To find the biaxial strain in the (010) plane at which the density of SnSiO4 (P2_1) is 3.900 g/cm³, within 0.005 g/cm³, I ran a series of calculations with PBEsol in VASP. Runs are possible only at -0.5, 0, +0.5 and +1 %, so that is the set of settings to choose from.

To begin with I tried 0 %, which gave 3.970 g/cm³. The value so far was too high, and since stretching a crystal usually lowers its density, the next setting had to lie on the side that corrects this. I chose +1 %, which gave 3.901 g/cm³. Since this lies within the tolerance, the search was complete after two runs.